# Matching a wanted ionisation energy within a set of films that contain bismuth

Using the unnamed code with PBEsol, we calculate the ionisation energy of 12 films that contain bismuth one at a time, until one reaches 7.257 eV within 0.100 eV. The table below summarizes the mean nearest-neighbour distance of each candidate, taken from earlier calculations.

```
candidate         crystal structure    film  mean nearest-neighbour distance (Å)
LaNiBi(110)            half-Heusler   4.7 Å                               2.4978
SrAgBiSe3(010)               P2_1/m  10.4 Å                               2.7236
TlBiTe2(11-20)                 R-3m   9.0 Å                               3.0106
Ba2Ag2BiP(11-20)              P-6m2   9.4 Å                               2.8062
Ga2In2BiP3(010)                  Cm   6.1 Å                               2.4519
Bi2SeO6(110)                   Ccce   8.0 Å                               1.8961
Sr2ZnBiP(010)                P2_1/m   6.7 Å                               2.6529
GaInBiAs(11-20)                 R3m   4.4 Å                               2.5373
GaBi(110)               zinc blende   9.0 Å                               2.7318
InBiS2(010)                  P2_1/m  11.1 Å                               2.5753
MgBi2O6(100)               P4_2/mnm   9.7 Å                               2.0572
GaBiTeO6(11-20)                P312   5.2 Å                               1.9011
```

Among films that contain bismuth, a larger mean nearest-neighbour distance has mostly gone together with a lower ionisation energy in earlier results. This helps us decide which candidate to try next.

1. For GaInBiAs(11-20), the first crystal we calculate, the ionisation energy is 4.718 eV.
2. The result is below the target. We therefore choose a candidate with a smaller mean nearest-neighbour distance, namely GaBiTeO6(11-20) at 1.9011 Å, and obtain 7.278 eV.

This crystal is the one we were looking for, so the search ends here.